Task: determine the biaxial strain in the (110) plane for which the onset of strong absorption of FeSi (P2_13) equals 0.839 eV to within 0.002 eV, using r2SCAN calculations in VASP. The runs are restricted to -4.5, -3, -1.5 and 0 %, and no other settings are available.

At −4.5 % the result is 0.739 eV. Since the first run was already at an end of the range and came out too low, all remaining settings lie on one side. −3 % is next and gives 0.809 eV. Not far enough yet. Going on to −1.5 % gives 0.840 eV. This falls within the tolerance, which ends the search.